The question here is at which pressure the volume per atom of Ag (fcc) reaches 16.546 Å³, within 0.040 Å³. I answered it with TPSS calculations in VASP. Results can be computed for 0, 2, 4 and 6 GPa, but not for any other setting.

I started at 0 GPa. This gives 17.095 Å³. So far the result is too high. Since pressure lowers the volume per atom, the next setting should be 4 GPa. The run with 4 GPa gives 16.540 Å³.

This is within the tolerance. The search is complete. Interpolation between the runs suggests that 16.546 Å³ is reached exactly at about 3.96 GPa.